Looking for the biaxial strain in the (001) plane that gives ZrNbCN (P4/mmm) the wanted volume per atom

Looking for the biaxial strain in the (001) plane that puts the volume per atom of ZrNbCN (P4/mmm) at 11.662 Å³ to within 0.020 Å³, using PBEsol calculations in Quantum ESPRESSO. The available settings are limited to -0.5, 0, +0.5 and +1 %, and the answer must be sought among these.

Starting point 0 %, result 11.503 Å³. +1 % is the next setting to try, since the current value is too low and stretching a crystal usually gives it more volume. It comes out at 11.700 Å³.

Since 0 % and +1 % bracket the target, +0.5 % is next. Result: 11.601 Å³. Neither +0.5 % nor +1 % gets within the tolerance of the target, although 11.662 Å³ lies between their results and the two settings are neighbours. The nearer one is +1 %, with 11.700 Å³. A straight line through both results crosses 11.662 Å³ at about +0.81 %.